The aim was to identify, among 12 crystals that contain antimony, a crystal whose volume per atom is 13.418 Å³ to within 0.700 Å³, with each candidate calculated in turn by PBEsol in VASP.

The mean atomic mass of each candidate, which was already known, is listed in the following table.

```
candidate      structure  mean atomic mass (u)
B2SbN              P-4m2                    39
ScSbO3               R-3                    43
FeNiSbCl            P3m1                    68
Ga6Sb3AsP2            Pm                    77
TaNbSb2As2            Cm                   111
Ga2BSbP2           I-4m2                    56
Al5GaSb6              Cm                    78
FeSbO3              P4mm                    45
In3Sb2As            P3m1                   110
AlGa2In2SbAs4         Cm                    82
Sb2Se3              R-3m                    96
InAu2Sb            P-6m2                   158
```

The choice among the candidates is guided by earlier results for crystals that contain antimony, in which a higher mean atomic mass mostly came with a larger volume per atom. We began with FeNiSbCl, whose volume per atom comes out as 16.667 Å³. As the result is too high, Ga2BSbP2 was taken next because of its lower mean atomic mass, 56 u, and it gives 19.241 Å³. The value for Ga2BSbP2 departs further from the target, against the expected trend, so the mean atomic mass is evidently not the only factor. Being too high, this led us to a candidate with a lower mean atomic mass, namely B2SbN (39 u), for which the calculation gives 11.770 Å³. A linear estimate from the last two results places the target near a mean atomic mass of 43 u. The closest remaining candidate is ScSbO3, with 43 u. It gives 13.174 Å³. This matches the target of 13.418 Å³ within the tolerance, so this crystal is the one in question.